### Finding a crystal with a chosen band gap among crystals of space group I-42m that contain tellurium

Using GPAW 26.7.0 with r2SCAN, I determine which of 12 crystals of space group I-42m that contain tellurium has a band gap of 2.1 eV, to within 0.1 eV, by calculating one candidate after another.

The table below lists the volume per atom of each candidate, taken from earlier calculations.

| candidate | volume per atom (Å³) |
|---|---|
| Mg2AlCuTe4 | 30.5 |
| CdCu2SnTe4 | 30.1 |
| NbCu3Te4 | 26.9 |
| ZnCu2SiTe4 | 26.5 |
| Li2CdGeTe4 | 31.2 |
| CdCu2GeTe4 | 28.5 |
| AlCd2CuTe4 | 31.0 |
| AlCd2AgTe4 | 32.8 |
| CdCu2SiTe4 | 27.9 |
| LiAlCd2Te4 | 32.5 |
| Al2CuAgTe4 | 28.9 |
| CdCu2PbTe4 | 31.0 |

In earlier results for crystals of space group I-42m that contain tellurium, the ones with a larger volume per atom have mostly shown a larger band gap. This guides which candidate I try next.

My first calculation is for Al2CuAgTe4. It gives 1.0 eV. The last value is too low. I continue with LiAlCd2Te4, whose volume per atom of 32.5 Å³ is larger, and get 2.1 eV. At 2.1 eV, LiAlCd2Te4 meets the target of 2.1 eV. I needed two runs.